Calculations with PBEsol in the unnamed plane-wave code serve to determine the biaxial strain in the (11-20) plane at which Mg2Zn3CdO6 (P3m1) reaches a volume per atom of 10.09 Å³, within 0.03 Å³. Calculations can be carried out only at the following settings: -2.4, -1.2, 0, +1.2 and +2.4 %.

Starting at +2.4 %, the result is 10.40 Å³. Because stretching a crystal usually gives it more volume, a value that is too high indicates which side to search next. The choice is +1.2 %, giving 10.24 Å³. Next, a linear estimate through the last two runs gives about +0.1 %, so the run is made at 0 %, the nearest available. It gives 10.10 Å³. That result lies within the tolerance, so the search stops here after three runs.